### Films with (111) faces: locating a crystal with a prescribed surface energy

From 12 films with (111) faces, a crystal with a surface energy of 2.06 J/m², within 0.07 J/m², was sought. Each candidate was calculated individually with PET-OMat-S in UPET.

The table below gives the mean nearest-neighbour distance for each candidate, as obtained in previous calculations.

| candidate | crystal structure | film | mean nearest-neighbour distance (Å) |
|---|---|---|---|
| YPb3(111) | Cu3Au type | 17.0 Å | 3.29 |
| Sc3Al(111) | Cu3Au type | 10.1 Å | 3.02 |
| Co(111) | fcc | 10.2 Å | 2.45 |
| GaNi3(111) | Cu3Au type | 8.3 Å | 2.49 |
| Be2B(111) | antifluorite | 7.9 Å | 1.94 |
| MgIn3(111) | Cu3Au type | 5.4 Å | 3.25 |
| Ag(111) | fcc | 7.2 Å | 2.92 |
| PbF2(111) | fluorite | 10.2 Å | 2.52 |
| FeNi3(111) | Cu3Au type | 4.0 Å | 2.42 |
| Cs2TaCl6(111) | Fm-3m | 12.3 Å | 2.71 |
| PdSb2(111) | Pa-3 | 3.7 Å | 2.82 |
| MgZr3(111) | Cu3Au type | 10.2 Å | 3.05 |

Among films with (111) faces, earlier results showed that the surface energy was mostly lower where the mean nearest-neighbour distance was larger, and candidates were chosen accordingly.

The first candidate was Ag(111), for which the surface energy came out as 0.72 J/m².

As the last result was too low, the search moved to a smaller mean nearest-neighbour distance and took FeNi3(111) (2.42 Å), giving 2.05 J/m².

This value agreed with the target of 2.06 J/m² within the tolerance, and the crystal was taken as the one sought.